At which strain along [0001] under uniaxial stress does the minimum direct gap of InAlN2 (P3m1) reach 1.04 eV, within 0.01 eV? Calculations with vdW-DF-cx in SIESTA answer this. The structures used here were relaxed with PBEsol in advance. The settings open to calculation are 0, +0.5, +1 and +1.5 %, and no others.

A first run at 0 % yields 1.09 eV. The result of the first run, made at an end of the range, is too high. Only settings on one side are left, and +0.5 % comes next, giving 1.05 eV. This meets the target within the tolerance. The search ends after two runs.